### A search by elastic constant C12 among crystals that contain iodine

Among 9 crystals that contain iodine, we look for one that reaches an elastic constant C12 of 19.08 GPa, within 1.00 GPa, calculating each candidate with PBEsol in VASP.

The table below lists the formation energy of every candidate, taken from earlier calculations.

| candidate | structure | formation energy (eV/atom) |
|---|---|---|
| CsSr2AsI2 | P-6m2 | -1.467 |
| Zn2PI | R3m | -0.330 |
| K3I2Br | P4/mmm | -1.643 |
| BaSrIN | R3m | -1.205 |
| Ca2PI | R-3m | -1.509 |
| Cs2Mg2I3Br3 | P-6m2 | -1.629 |
| Cu2HgI4 | P-42m | -0.385 |
| RbAu3IBrCl2 | P4/mmm | -0.241 |
| Cs3RbIBrCl2 | P4/mmm | -1.857 |

Among crystals that contain iodine, a higher formation energy mostly goes with a higher elastic constant C12, as earlier results show. The search uses this to choose its candidates.

A first calculation for K3I2Br yields 4.25 GPa. A higher formation energy should raise the value, so we try BaSrIN (-1.205 eV/atom) and find 28.46 GPa. From a straight line through the last two results, the target corresponds to a formation energy of about -1.375 eV/atom. Of the crystals left, CsSr2AsI2 (-1.467 eV/atom) fits best and returns 17.41 GPa. The search ends here without a match. The results so far, together with the rule that guides the search, place the wanted crystal at a formation energy between -1.467 eV/atom and -1.205 eV/atom, but none of the untried candidates falls in that range. The closest result is that of CsSr2AsI2, at 17.41 GPa.